Goal: a minimum direct gap of 3.77 eV for NaLaZr2O6 (Imm2), within 0.01 eV, by adjusting the shear strain between [010] and [001]. Calculations: PBE, VASP 6.6.1. Runs are possible at 0, +1.8, +3.6 and +5.4 % and at no other settings.

At 0 % the result is 3.83 eV.
Since the starting setting was already an extreme one and the result was too high, I could only move in one direction. The next run, with +1.8 %, gives 3.82 eV.
Not far enough yet, so the next run is further along at +5.4 %, which gives 3.69 eV.
By a straight line through the two latest results the target lies at about +3.2 %. At +3.6 %, the closest available, I get 3.78 eV.
That is within the tolerance, so the search ends here.